Among 14 films that contain nitrogen, one with a minimum direct gap of 1.72 eV within 0.07 eV is sought. Each candidate is calculated separately using PBE in VASP 6.6.1. Values of the mean nearest-neighbour distance from earlier calculations are available for the candidates and are summarised below.

| candidate | crystal structure | film | mean nearest-neighbour distance (Å) |
|---|---|---|---|
| Sc3In2N5(110) | I4/mmm | 9.2 Å | 2.2242 |
| ZnGeN2(100) | Pna2_1 | 5.5 Å | 1.8175 |
| YSc4N5(100) | C2/m | 14.1 Å | 2.1600 |
| Sc2BiN3(010) | Immm | 7.2 Å | 2.2831 |
| ScAl2GaN4(010) | Cm | 8.1 Å | 1.8912 |
| Ga3AlN4(10-10) | – | 11 Å, Al at the surface | 1.8908 |
| BN(11-20) | wurtzite | 7.6 Å | 1.5002 |
| MgSiN2(11-20) | R3m | 4.6 Å | 1.7676 |
| YAlGaN3(100) | P2_1 | 5.1 Å | 1.9143 |
| AlBPN(11-20) | P3m1 | 7.9 Å | 1.7141 |
| MgGeN2(010) | Pna2_1 | 10.0 Å | 1.8924 |
| Ba3BiN(10-10) | P6_3/mmc | 6.7 Å | 2.8845 |
| Sc2Al5Ga3N10(11-20) | – | 8 Å, Sc at the surface | 1.8940 |
| In2PN(11-20) | P3m1 | 9.7 Å | 2.2483 |

Among films that contain nitrogen, a larger mean nearest-neighbour distance has mostly gone together with a smaller minimum direct gap in earlier results, and the choice was made accordingly.

1. The first calculation is for In2PN(11-20) and gives 0.42 eV.
2. The result is too low, so a crystal with a smaller mean nearest-neighbour distance is chosen next: MgSiN2(11-20), with 1.7676 Å. It gives 1.36 eV.
3. A straight line through the last two results puts the target at a mean nearest-neighbour distance of about 1.5835 Å. Of the candidates left, BN(11-20) comes nearest, with 1.5002 Å, and it gives 4.23 eV.
4. A straight line through the last two results puts the target at a mean nearest-neighbour distance of about 1.7341 Å. Of the crystals left, AlBPN(11-20) comes nearest, at 1.7141 Å, and gives 1.70 eV.

Since the result agrees with 1.72 eV, this crystal is the one that was looked for.